Using GPAW 26.7.0 with r2SCAN, we determined which pressure brings the mean nearest-neighbour distance of Ge2TeSe (P4/mmm) to 2.8644 Å, allowing a deviation of 0.0020 Å. Runs are available at 0, 0.5, 1, 1.5 and 2 GPa and at no other settings.

We began at 1 GPa, which yields 2.8805 Å. The current value is too high. As pressure usually brings the atoms closer together, the appropriate next setting is 1.5 GPa, and this yields 2.8728 Å. From the last two runs, a linear estimate puts the target at approximately 2.05 GPa. At 2 GPa, the closest available setting, the value is 2.8654 Å. This meets the target within the tolerance, and the search is therefore complete.

The following table gives every run mentioned above, in the sequence in which the runs were carried out.

<table>
<tr><th>pressure (GPa)</th><th>mean nearest-neighbour distance (Å)</th></tr>
<tr><td>1</td><td>2.8805</td></tr>
<tr><td>1.5</td><td>2.8728</td></tr>
<tr><td>2</td><td>2.8654</td></tr>
</table>